A crystal with the wanted band gap among crystals of 5 elements

Which of 9 crystals of 5 elements has a band gap of 2.995 eV, within 0.100 eV? We calculate the band gap for one candidate at a time, with PBE in Quantum ESPRESSO 7.5. The candidates and their known mean atomic masses are listed below.

| candidate | mean atomic mass (u) |
|---|---|
| HfTiTaNbO8 (Cmm2) | 52.35 |
| BaSrHfSnO6 (Pmmm) | 61.81 |
| Be2TlBO3F2 (R32) | 35.47 |
| La2AlPt4Si2Ge (P4mm) | 121.39 |
| AlGaInSbAs2 (Pmm2) | 80.52 |
| ZrHfTiSiO8 (Pmm2) | 39.47 |
| Ti3Co2NiSi2Ge (Pm) | 49.88 |
| Al4Ga3InAs2P6 (Cm) | 47.98 |
| Ba3Al3SiGe2H3 (R3) | 55.78 |

Earlier results show that for crystals of 5 elements the mean atomic mass and the band gap mostly move in opposite directions: a higher mean atomic mass, a smaller band gap. The choice follows this rule. The first candidate is Al4Ga3InAs2P6, with a band gap of 1.261 eV. This is too low, so next is a crystal with a lower mean atomic mass: Be2TlBO3F2, with 35.47 u. It gives 4.585 eV. Linear estimate from the last two results: mean atomic mass about 41.45 u. Nearest remaining: ZrHfTiSiO8, with 39.47 u, giving 2.979 eV. The target of 2.995 eV is met, and the search ends with this crystal.